The pressure at which Ce3HfO8 (P4/mmm) attains a chosen volume per atom

Using VASP with PBE, we looked for the pressure at which Ce3HfO8 (P4/mmm) attains a volume per atom of 12.680 Å³, accepting results within 0.010 Å³. Runs are available at 0, 1.5, 3 and 4.5 GPa and at no other settings.

Beginning at 0 GPa, we find 12.876 Å³. The value so far is too high. Since pressure lowers the volume per atom, the next run moved to 3 GPa, which gave 12.681 Å³. This meets the target of 12.680 Å³ within the tolerance, which concludes the search.